The question here is what share of P replaced by As brings the mean nearest-neighbour distance of MgSiP2 (I-42d) to 2.3331 Å, to within 0.0040 Å. Calculations with PBEsol in the unnamed code answer it. The runs are limited to the following settings: 0, 25, 50, 75 and 100 %.

The first calculation, at 100 %, gives 2.4214 Å. The value from the first run is too high, and that run used the end setting of the range. So the only settings worth trying are on the opposite side. With 50 % the result is 2.3547 Å. A straight line through the last two runs reaches the target at about 34 %. The nearest available setting is 25 %, which gives 2.3323 Å. Good enough. The search ends here, after three runs in total.